Using PBE in VASP, candidates from 15 crystals of two elements are calculated one after another to find a volume per atom of 23.74 Å³, within 0.80 Å³.

For every candidate, the known mean atomic mass is given in the following table.

\begin{tabular}{lrr}
\hline
candidate & structure & mean atomic mass (u) \\
\hline
Pb2Te & antifluorite & 181 \\
Fe5Pt & P3m1 & 79 \\
Pb4O & P4/mmm & 169 \\
PrSi3 & Cu3Au type & 56 \\
B5Bi3 & Im-3m & 85 \\
Pb8H & P-3m1 & 184 \\
Si6Ge & P6/mmm & 34 \\
Nd4S & Im-3m & 122 \\
NaCl & Cmmm & 29 \\
Ge3Sb2 & R-3m & 92 \\
TeO4 & Im-3m & 38 \\
Na2Pd & P-3m1 & 51 \\
Bi3O & ReO3 type & 161 \\
MnO & WC type & 35 \\
Na3F2 & P-3m1 & 21 \\
\hline
\end{tabular}

The choice draws on earlier results for crystals of two elements: those with a higher mean atomic mass mostly show a larger volume per atom.

1. The search opens with TeO4, which gives 11.37 Å³.
2. Too low. Next comes Nd4S, whose mean atomic mass is higher, at 122 u, and its result is 31.45 Å³.
3. According to a straight line through the last two points, a mean atomic mass of about 90 u should meet the target. The closest remaining choice, Ge3Sb2 at 92 u, gives 23.89 Å³.

Thus the crystal being looked for is found after three runs.